### Target bulk modulus among crystals that contain titanium

Which of 9 crystals that contain titanium has a bulk modulus of 121.2 GPa, to within 8.0 GPa? Calculations with PET-OMat-S in UPET, one candidate at a time, answer this.

Earlier calculations provide the formation energy for every candidate, shown here.

```json
[
  {"candidate": "TiCoAs", "structure": "half-Heusler", "formation energy (eV/atom)": -0.835},
  {"candidate": "Ti2FeSeS3", "structure": "Cm", "formation energy (eV/atom)": -1.066},
  {"candidate": "TiCo6Si6", "structure": "P6/mmm", "formation energy (eV/atom)": -0.566},
  {"candidate": "TiNb2Co9", "structure": "Cmmm", "formation energy (eV/atom)": -0.190},
  {"candidate": "Ti3NbN4", "structure": "I4/mmm", "formation energy (eV/atom)": -1.564},
  {"candidate": "TiAl4Mo", "structure": "Amm2", "formation energy (eV/atom)": -0.299},
  {"candidate": "TiAl3Cu", "structure": "P3m1", "formation energy (eV/atom)": -0.139},
  {"candidate": "Ti2NbN3", "structure": "P-3m1", "formation energy (eV/atom)": -1.499},
  {"candidate": "Ti4GeSn2C", "structure": "Pm", "formation energy (eV/atom)": -0.067}
]
```

Previous results for crystals that contain titanium point to a trend: a higher formation energy mostly comes with a lower bulk modulus. The search follows this trend.

We start with Ti2NbN3, which gives 269.8 GPa. This is above the target, so we move to a crystal with a higher formation energy, namely TiCo6Si6 (-0.566 eV/atom), which gives 204.1 GPa. The result is too high. Choosing a higher formation energy, we take Ti4GeSn2C, whose formation energy is -0.067 eV/atom, and get 8.0 GPa. The linear estimate from the last two results is a formation energy of about -0.355 eV/atom. The closest remaining candidate is TiAl4Mo, at -0.299 eV/atom, which gives 118.3 GPa. That makes this the crystal we were after, and the search is complete.